How the biaxial strain in the (0001) plane sets the density of SiSe2 (CdI2 type)

We set out to find which biaxial strain in the (0001) plane gives SiSe2 (CdI2 type) a density of 4.965 g/cm³, within 0.006 g/cm³, by calculating with LDA in Quantum ESPRESSO. Any answer has to come from a short list, since runs are available at 0, +0.75, +1.5 and +2.25 % and nowhere in between.

At +2.25 %, the starting point, the result is 4.881 g/cm³. Because stretching a crystal usually lowers its density, a value that is too low points towards +0.75 %. Running that setting yields 4.963 g/cm³. The result is within the tolerance, so the search finishes after two runs.